**Finding the right thickness of a hydrogen-capped film with (110) faces for a target minimum direct gap of SiC (zinc blende)**

Using HSE06@PBE in GPAW, we search for the thickness of a hydrogen-capped film with (110) faces that gives SiC (zinc blende) a minimum direct gap of 2.851 eV, within a tolerance of 0.050 eV. For the structures, we relied on a prior relaxation with PBEsol. In this set of calculations, runs are possible at 6.2, 10.8, 15.4 and 20 Å and nowhere in between.

The first run, at 6.2 Å, gives 3.438 eV. We started at the edge of the range and landed too high. From here the search can only go one way, so we try 15.4 Å. This gives 2.635 eV.

Since 6.2 Å and 15.4 Å bracket the target, the next run is at 10.8 Å, between them, and gives 2.853 eV. That is within the tolerance, so the search ends here after three runs.